## Screening crystals that contain oxygen for a target effective electron mass

Among 10 crystals that contain oxygen, we look for an effective electron mass of 0.47 mₑ, to within 0.02 mₑ, running PBE in FLEUR for one candidate after another. Prior to these calculations, r2SCAN was used to relax the structures. Earlier calculations give the band gap of each candidate:

| candidate | structure | band gap (eV) |
|---|---|---|
| HfSnSO2 | P4/mmm | 0.732 |
| HfAl2PbO6 | P4/mmm | 2.200 |
| Ba2HfTiO6 | Fm-3m | 2.480 |
| Y3BiSe2O4 | Amm2 | 1.735 |
| ZrSO | half-Heusler | 1.160 |
| BaSrZrTiO6 | F-43m | 2.432 |
| NaLaZr2O6 | P4/mmm | 3.196 |
| ZnGeO2 | Cmmm | 0.550 |
| NaLaZr2O6 | Fm-3m | 2.564 |
| Sr2ZrPbO6 | Fm-3m | 2.691 |

The choice is guided by earlier results for crystals that contain oxygen: where the band gap is larger, the effective electron mass is mostly larger too.

Starting with ZnGeO2 gives 0.33 mₑ. That is too low, so a crystal with a larger band gap is next: HfSnSO2, whose band gap is 0.732 eV. It gives 0.13 mₑ. Against expectation, HfSnSO2 lands further from the target. Clearly band gap alone does not decide, and the search continues. With the value too low, ZrSO is tried next for its larger band gap of 1.160 eV. Result: 0.47 mₑ. That matches the target of 0.47 mₑ, so this is the crystal the search was looking for. Total: three runs.